### Biaxial strain in the (001) plane required for a given mean nearest-neighbour distance in Ti3NbSi2Ge2 (Pmm2)

The aim is the biaxial strain in the (001) plane giving Ti3NbSi2Ge2 (Pmm2) a mean nearest-neighbour distance of 2.6625 Å, within 0.0020 Å, found by PET-MAD-S 1.6 calculations in UPET 0.3.1. The runs are restricted to -0.8, 0, +0.8 and +1.6 %.

Initially, at 0 %, the value is 2.6745 Å.

It is known that stretching a crystal usually moves its atoms apart. As the value obtained so far is too high, −0.8 % is chosen next and yields 2.6632 Å. This is within the tolerance of the target, and the search ends.